Let us ask at what strain along [1-100] under uniaxial stress the volume per atom of HfS2 (CdI2 type) equals 21.857 Å³, allowing a tolerance of 0.030 Å³. The answer comes from calculations with PBE+D3(BJ), made in the unnamed code. For this question the available settings are -2, -1, 0, +1 and +2 %, and the answer must be drawn from among them.

Starting at 0 %, we find 21.650 Å³. The value so far is too low. Since stretching a crystal usually gives it more volume, the next setting lies on the side that corrects this, and it is +1 %. It gives 21.794 Å³. The direction was right but the distance too small. The next run, at +2 %, gives 21.938 Å³. Here the search finds no suitable setting. The target of 21.857 Å³ falls between the results for +1 % and +2 %, yet both miss it by more than the tolerance. The best available choice is +1 %, with 21.794 Å³. Linear interpolation between the two results suggests the target would be met at about +1.4 %.